Which of the crystals of space group Cm that contain oxygen meets a target maximum zone-centre phonon frequency without LO shift

To find a maximum zone-centre phonon frequency without LO shift of 826.86 cm⁻¹, within 10.00 cm⁻¹, among 11 crystals of space group Cm that contain oxygen, we evaluate the candidates one at a time with rigid-ion Morse in LAMMPS.

Earlier calculations supply the mean nearest-neighbour distance for all candidates, and the table below lists them.

| candidate | mean nearest-neighbour distance (Å) |
|---|---|
| Zn5CoO6 | 1.962 |
| ZnCoO2 | 1.966 |
| Mg2TiSiO6 | 1.761 |
| MgCo3O4 | 1.980 |
| Mg2Zn3O5 | 1.967 |
| MgCo5O6 | 1.980 |
| Mg2Zn5O7 | 1.966 |
| MgZn3O4 | 1.963 |
| Sc2SiGeO7 | 1.731 |
| MgZnO2 | 1.967 |
| MgZnAl4O8 | 1.872 |

Earlier results for crystals of space group Cm that contain oxygen show that those with a larger mean nearest-neighbour distance mostly have a lower maximum zone-centre phonon frequency without LO shift, and this guides the choice of the next candidate.

The first candidate is MgZn3O4, and its maximum zone-centre phonon frequency without LO shift is 650.79 cm⁻¹. The value lies below the target, and MgZnAl4O8, with a smaller mean nearest-neighbour distance of 1.872 Å, comes next. The calculation yields 864.56 cm⁻¹. That is too high, so the next candidate has a larger mean nearest-neighbour distance: Zn5CoO6, at 1.962 Å. It gives 658.66 cm⁻¹. After three runs, the search ends without a match. The results so far and the guiding rule place the wanted crystal at a mean nearest-neighbour distance between 1.872 Å and 1.962 Å, yet none of the untried candidates falls in that range. The closest result belongs to MgZnAl4O8, at 864.56 cm⁻¹.